**Which biaxial strain in the (100) plane gives LaYV2O8 (I-4) the right band gap**

The question here is at which biaxial strain in the (100) plane the band gap of LaYV2O8 (I-4) reaches 4.366 eV, within 0.007 eV. We'll answer it with HSE06 calculations in the unnamed plane-wave code. The structures themselves were relaxed beforehand with r2SCAN. We can only run it at -3, -2, -1 and 0 %, so those are the settings to pick from.

First try: -2 %, which gives 4.349 eV.
We're under the target. To see which way things go, we try -3 %, and that gives 4.306 eV.
The last step went the wrong way, so we try -1 %, on the other side. It gives 4.384 eV.
No available setting hits the target. The results for -2 % and -1 %, which are next to each other, lie on either side of 4.366 eV, but both fall outside the tolerance. The closest is -2 %, with 4.349 eV. Linear interpolation between them gives about -1.5 %.